Which crystal should we pick? The candidates are 9 crystals of space group C2/m. The goal is a Debye temperature of 739.8 K, within 20.0 K. We compute the Debye temperature of each candidate separately, with GFN1-xTB in tblite. Each candidate's volume per atom is known from earlier calculations. The table lists them.

| candidate | volume per atom (Å³) |
|---|---|
| IrRu3O8 | 10.787 |
| Ga4SnO8 | 11.528 |
| Ti2VCN2 | 8.704 |
| Ti3CN2 | 9.425 |
| Si3Sn | 23.898 |
| CdPb5Se6 | 26.128 |
| Zr2HfWS8 | 22.789 |
| Ti5C2N3 | 9.470 |
| TiRu3O8 | 10.178 |

Here a rule from crystals of space group C2/m helps. As the volume per atom goes up, the Debye temperature mostly goes down in these crystals. We choose accordingly.

Our first calculation is for Ga4SnO8. It gives 393.2 K. To bring the value up, the next candidate has a smaller volume per atom: Ti3CN2 (9.425 Å³). The result is 732.0 K. This crystal meets the target, 739.8 K, and we stop after two runs.